Lattice parameter b of PdPtGe2 (Pmn2_1) as a function of pressure

The question is which pressure brings the lattice parameter b of PdPtGe2 (Pmn2_1) to 5.79 Å, within 0.01 Å. It is answered with PBE in Quantum ESPRESSO 7.5. Values are available at 0, 2.5, 5 and 7.5 GPa. Other settings have no entries.

Run 1 is at 0 GPa. The result is 5.81 Å.

The value so far is too high. Since pressure usually shortens the lattice parameters, the next run uses 2.5 GPa. It gives 5.78 Å.

This is within the tolerance. The search ends here.